Which of 15 crystals that contain tellurium has a Debye temperature of 146.4 K, within 3.0 K? The Debye temperature is calculated with PET-OMat-S+D3(BJ) in UPET 0.3.1, one candidate at a time.

Previously calculated values of mean nearest-neighbour distance are as follows.

| candidate | mean nearest-neighbour distance (Å) |
|---|---|
| ZnCdTe2 (P3m1) | 2.704 |
| Mg3Te2Se (P3m1) | 2.667 |
| Zn2TeSe (I-42d) | 2.506 |
| HgTe (wurtzite) | 2.836 |
| In4Cu4Te3SeS4 (P1) | 2.396 |
| Mg2Cd2HgTe5 (C2) | 2.789 |
| Ga2TeSe2 (P1) | 2.447 |
| In2CuAsTe2 (I-4m2) | 2.607 |
| Cd6TeSe2S3 (P31m) | 2.584 |
| Mg5Zn3Te2Se6 (P1) | 2.516 |
| Cd2TeSe (R3m) | 2.696 |
| Cu2HgSiTe4 (Aem2) | 2.575 |
| Mg3TeSe2 (I-4m2) | 2.607 |
| InCuTeS (P1) | 2.410 |
| Cd2HgTe2S (Imm2) | 2.701 |

The choice of candidates follows a trend seen in earlier results for crystals that contain tellurium, where a larger mean nearest-neighbour distance mostly goes with a lower Debye temperature.

1. The calculation for Mg3TeSe2, chosen first, gives a Debye temperature of 211.4 K.
2. Too high. Moving to a larger mean nearest-neighbour distance, the next candidate is Mg2Cd2HgTe5 (2.789 Å), with a result of 145.1 K.

This lies inside the tolerance, which identifies this crystal as the one sought.